Target: mean nearest-neighbour distance of 1.8659 Å for MgSiSnO5 (Amm2), within 0.0005 Å. Setting to vary: strain along [001] under uniaxial stress. Calculations with r2SCAN in the unnamed plane-wave code. The available settings are 0, +0.8, +1.6 and +2.4 %. Nothing in between can be run.

Started at 0 %. Result: 1.8623 Å. The result is too low. From physics, stretching a crystal usually moves its atoms apart. So the search goes to +0.8 %. It gives 1.8658 Å. That is within the tolerance. We stop here.